The aim was to find the pressure at which LaRu3Si2 (P6/mmm) attained a mean nearest-neighbour distance of 2.543 Å within 0.003 Å. Calculations were performed with PBE in Quantum ESPRESSO. Only the settings 0, 4, 8 and 12 GPa were available for the calculations.

At 0 GPa, the initial run resulted in 2.579 Å. The value obtained so far was too high. Since pressure usually brings the atoms closer together, the search moved to 8 GPa, which gave 2.544 Å. The target of 2.543 Å was thus met within the tolerance, and no further runs were made.